Question: at which biaxial strain in the (10-10) plane does the volume per atom of MgZnO2 (P-6m2) reach 10.997 Å³, within 0.010 Å³? We answer this with PBEsol calculations in VASP 6.6.1. Runs are only possible at -2.25, -1.5, -0.75 and 0 %.

Run 1 is at 0 % and gives 11.193 Å³. The last result is too high. The relevant physics is that stretching a crystal usually gives it more volume. -0.75 % lies on the side this suggests. Its result is 11.127 Å³.

Drawing a straight line through the last two results gives about -2.23 %. The next run is at -2.25 %, the nearest option. The result is 10.992 Å³. That is close enough to 10.997 Å³. We stop after three runs.